At which thickness of a hydrogen-capped film with (10-10) faces does SiGe3 (P6_3mc) reach a minimum direct gap of 1.72 eV, to within 0.06 eV? This is settled by HSE06@PBE calculations run in GPAW. For the structures, a prior PBE relaxation was used. Runs can be done at 3.5, 7, 10.4 and 13.9 Å only.

Run 1, at 10.4 Å, comes out at 1.44 eV.

That is too low, and one run does not show which way to move, so a second run goes at 7 Å. It gives 1.73 eV.

Done after two runs: 7 Å gives 1.73 eV, close enough to 1.72 eV.